Calculations with PBEsol in Quantum ESPRESSO are made for one candidate at a time, to find which of 12 crystals of four elements has a formation energy of -0.9411 eV/atom within 0.0700 eV/atom. The table below gives the mean atomic mass, which is known beforehand for each candidate.

| candidate | structure | mean atomic mass (u) |
|---|---|---|
| Cs2TiBr2Cl4 | Imm2 | 68.37 |
| Sc3GaIn2N6 | Cm | 43.19 |
| GaInSbP | I2_12_12_1 | 84.32 |
| Sc2AlInN4 | I4/mmm | 35.97 |
| Sc3Ga2InN6 | P2/m | 39.43 |
| Sr3Ti2SnO9 | Cmmm | 41.42 |
| HgPbSeS | R3m | 129.71 |
| BaSrLi2P2 | Imm2 | 50.13 |
| AlGaIn2Sb4 | I-42m | 101.67 |
| CrW2TeO12 | Imm2 | 46.20 |
| AlGaIn4P6 | Cm | 61.82 |
| Zn3TeSeS | P3m1 | 72.46 |

The choice is guided by earlier results for crystals of four elements, in which those with a higher mean atomic mass mostly have a higher formation energy. The search starts with GaInSbP, giving -0.1586 eV/atom. The value lies above the target. The next candidate, AlGaIn4P6, has a lower mean atomic mass (61.82 u) and yields -0.2855 eV/atom. Since the target has been exceeded, Sr3Ti2SnO9 is chosen for its lower mean atomic mass of 41.42 u, and it gives -2.9397 eV/atom. The last two results, joined by a straight line, suggest a mean atomic mass of about 56.78 u. Among those left, BaSrLi2P2 (50.13 u) is closest, and it gives -0.9666 eV/atom. The target value of -0.9411 eV/atom is reached with this crystal, after four runs in total.